Which of 12 crystals that contain indium has a bulk modulus of 44.95 GPa, within 5.00 GPa? We answer this by calculating one candidate at a time with SevenNet-0 in SevenNet. For each candidate, the formation energy is known from previous calculations, as listed here.

```
candidate           formation energy (eV/atom)
Al2InB3N6 (P3m1)                         −0.61
Al3GaIn2P5N (P31m)                       −0.41
In2SeS (Pmn2_1)                          −0.49
ScInN2 (P-4m2)                           −0.83
Zn2AlIn3O8 (R-3m)                        −1.77
Zn2Al3InO8 (R-3m)                        −2.33
TiNbInC (P6_3mc)                         −0.62
In4SbAsP2 (P-42m)                        −0.16
ZnInNiSb (P3m1)                          −0.18
In2Sn2IBrO6 (Fmmm)                       −0.91
Y2AlInO6 (R3)                            −2.89
GaIn3Sb2As2 (P3m1)                       −0.16
```

Earlier results for crystals that contain indium show that those with a higher formation energy mostly have a lower bulk modulus. This guides the choice of the next candidate. For Al2InB3N6, the first candidate, the bulk modulus is 194.10 GPa. The value exceeds the target. A candidate with a higher formation energy is In4SbAsP2 (−0.16 eV/atom), and its result is 44.28 GPa. That meets the target of 44.95 GPa, so the search stops with this crystal.